The biaxial strain in the (0001) plane needed for a chosen in-plane stress in Ta2Fe4O9 (P-3c1)

For Ta2Fe4O9 (P-3c1), which biaxial strain in the (0001) plane brings the in-plane stress to -1.897 GPa, within 0.400 GPa? We calculate it with PBE, using VASP. The settings we can actually compute are -1.5, -0.75, +0.75 and +1.5 %, and no others.

At +0.75 % the result is 1.803 GPa.

The value so far is too high. Since more stretching needs more tensile stress, the next setting to try is -1.5 %, and it gives -3.802 GPa.

Fit a straight line to the last two results and the target lands at roughly -0.74 %. At -0.75 %, the nearest setting, we get -1.864 GPa.

This is close enough to -1.897 GPa, within the tolerance. The search ends after three runs.